At which biaxial strain in the (010) plane does the minimum direct gap of AlGa4InN6 (Cm) reach 2.41 eV, within 0.03 eV? Calculations with HSE06@PBE in GPAW 26.7.0 answer this. The structures come from an earlier relaxation with PBEsol. We can compute the crystal only at -2, -1, 0, +1 and +2 %.

The first run, at 0 %, gives 2.79 eV. This exceeds the target. A second setting, −2 %, tells us more: it gives 3.00 eV. The last step went the wrong way, so we try +1 %, on the other side. It gives 2.61 eV. A linear estimate places the target around +2.5 %. We take the nearest setting, +2 %, and obtain 2.43 eV. That meets the target of 2.41 eV within the tolerance, so no further runs are needed.